Setting the density of Cd5Te4Se (R3m) by adjusting the biaxial strain in the (0001) plane

I want the biaxial strain in the (0001) plane at which Cd5Te4Se (R3m) has a density of 6.03 g/cm³, to within 0.01 g/cm³. To find it, I run bond-order calculations in LAMMPS 22 Jul 2025. Runs are only possible at -3.6, -2.4, -1.2 and 0 %.

A first run at -3.6 % yields 6.12 g/cm³. The result is too high. I know that stretching a crystal usually lowers its density, so the next setting is -1.2 %. It gives 5.94 g/cm³. I draw a straight line through the last two results. It meets the target near -2.4 %, so I run at -2.4 %, the closest setting, and get 6.03 g/cm³. This is within the tolerance, so the search ends here after three runs.

The following table gathers the runs in sequence, from the first to the last.

```
strain (%)  density (g/cm³)
-3.6                   6.12
-1.2                   5.94
-2.4                   6.03
```